At what pressure does NdZn2Si2 (I4/mmm) reach a density of 6.879 g/cm³, within 0.030 g/cm³? Calculations with PBEsol in VASP can answer that, as follows. Only the following settings can be run: 0, 2, 4 and 8 GPa.

The first run, at 0 GPa, gives 6.367 g/cm³. Here it helps to recall that pressure raises the density. The value is currently too low, so the next run uses 2 GPa and gives 6.505 g/cm³. From a straight line through the two most recent results, the target should be at about 7.4 GPa. The run at 8 GPa, as close as possible to that, gives 6.871 g/cm³. This result is close enough to 6.879 g/cm³, and the search ends after three runs.